At which biaxial strain in the (110) plane does the volume per atom of GeO2 (rutile) reach 9.469 Å³, within 0.010 Å³? Calculations with LDA in GPAW answer this. Only the settings 0, +0.5, +1 and +1.5 % are available for calculation.

We start at 0 % and obtain 9.234 Å³. The value so far is too low. Since stretching a crystal usually gives it more volume, the next run moves to +0.5 %, which gives 9.311 Å³. Drawing a straight line through the two latest points puts the target near +1.53 %. At +1.5 %, the nearest setting we can use, the value is 9.465 Å³. The value falls inside the tolerance around the target, which ends the search after three runs.

The table that follows brings the runs together in the order in which we performed them.

\begin{tabular}{lr}
\hline
strain (\%) & volume per atom (Å³) \\
\hline
0 & 9.234 \\
0.5 & 9.311 \\
1.5 & 9.465 \\
\hline
\end{tabular}